**A hunt through crystals that contain barium for a given formation energy**

This search runs through 12 crystals that contain barium, one PBEsol calculation in VASP 6.6.1 at a time, until a formation energy of -2.20 eV/atom, within 0.10 eV/atom, turns up. The table below shows the volume per atom of every candidate, taken from earlier calculations.

```
candidate   structure  volume per atom (Å³)
BaHfIn2O6      P4/mmm                  13.5
BaHgPb           C2/m                  31.9
Ba2MgSO6        Fm-3m                  11.7
BaMgIrO4         I4mm                  13.1
Ba2ZrHfO6      P4/mmm                  14.5
BaNiAgP2        I-4m2                  19.5
BaZr3Pb2O9       Amm2                  14.6
BaTi2PbO6        P4mm                  12.5
BaSrHfTiO6       P4mm                  13.2
BaCaPd4P4      I4/mmm                  17.6
BaSrTi2S6       P-6m2                  21.4
Ba2HgBi2         Ibam                  38.5
```

In earlier results for crystals that contain barium, candidates whose volume per atom is larger mostly have a formation energy that is higher. This guides which one the search tries.

The first candidate is BaSrTi2S6, and its formation energy comes out at -1.67 eV/atom. To bring the value down, we try BaCaPd4P4, with a volume per atom of 17.6 Å³, which is smaller. It returns -0.83 eV/atom. Against expectation, BaCaPd4P4 takes the result further from the target. The volume per atom clearly does not settle everything, and the search goes on. To bring the value down, we try Ba2MgSO6, with a volume per atom of 11.7 Å³, which is smaller. It returns -2.22 eV/atom. That matches the target of -2.20 eV/atom, and the search ends after three runs.